Using the unnamed code with r2SCAN, refractive index is calculated candidate by candidate to find which of 14 crystals that contain silicon reaches 2.098 within 0.030. The table below lists the minimum direct gap of each candidate, known from earlier calculations.

```
candidate   structure  minimum direct gap (eV)
TiSiO4           Cmmm                    1.494
Ca2SiO4        I4/mmm                    5.714
CdSiO3            R-3                    3.246
La2ZnSiO6         R-3                    4.803
LiCdAgSiS4        I-4                    2.436
ZnCu2SiS4      Pmn2_1                    1.787
Ba2SiGeN4         I-4                    3.032
MgSiO3           Cmcm                    6.022
HfSi3O8          C222                    5.660
ZrSi7C8            Pm                    2.158
LuNbSiGeO8      I-4m2                    3.481
SiO2             Pa-3                    5.374
Mg2SiSnN4         I-4                    2.957
SiC2N4          Pn-3m                    4.834
```

Within crystals that contain silicon, previous results link a larger minimum direct gap mostly to a lower refractive index. The next candidate is chosen with this in mind.

First in line is Ca2SiO4, with a refractive index of 1.870.

Since the value is too low, SiC2N4 is tried next, having a smaller minimum direct gap of 4.834 eV. It yields 1.573.

The result for SiC2N4 moved away from the target, against the rule of thumb, so minimum direct gap is not the only factor. The search continues. A smaller minimum direct gap is needed, and LiCdAgSiS4 (2.436 eV) is calculated next, returning 2.254.

The linear estimate for minimum direct gap is about 2.985 eV. Of the remaining candidates, Mg2SiSnN4 (2.957 eV) is nearest and returns 2.193.

Following a straight line through the last two results points to a minimum direct gap of roughly 3.768 eV. The nearest candidate, LuNbSiGeO8 with 3.481 eV, gives 2.085.

Matching the target of 2.098, this crystal is the one sought, found after five runs.